Goal: find the biaxial strain in the (001) plane at which the density of states near the Fermi level of CuAuPd4Sn2 (Pmmm) reaches 0.532 states/eV per atom, within 0.005 states/eV per atom. Calculated with LDA in FLEUR MaX-R8.1. Relaxation was done separately, with r2SCAN. We can compute at -4.5, -3, -1.5 and 0 % and at no other settings.

First run at -4.5 %: 0.498 states/eV per atom. Too low at the first run, which sat at the edge of the settings. So we can only go one way. The next run uses -1.5 %. Result: 0.574 states/eV per atom. From a straight line through the last two results: about -3.2 %. Nearest setting, -3 %, gives 0.533 states/eV per atom. This meets the target of 0.532 states/eV per atom. Done after three runs.

Full list of runs, in sequence:

```
strain (%)	DOS within 0.2 eV of the Fermi level (states/eV per atom)
-4.5	0.498
-1.5	0.574
-3	0.533
```